Calculations with SevenNet-l3i5, carried out in SevenNet, are used to find the biaxial strain in the (11-20) plane at which GaN (wurtzite) has a mean nearest-neighbour distance of 1.9432 Å, to within 0.0020 Å. At settings other than -3.6, -2.4, -1.2 and 0 %, no runs could be done.

Starting at 0 %, one obtains 1.9659 Å. It is known that stretching a crystal usually moves its atoms apart. With the current value too high, the search therefore moves to -2.4 %, where the result is 1.9441 Å. This result is close enough to the target of 1.9432 Å, so the search stops here, after two runs in total.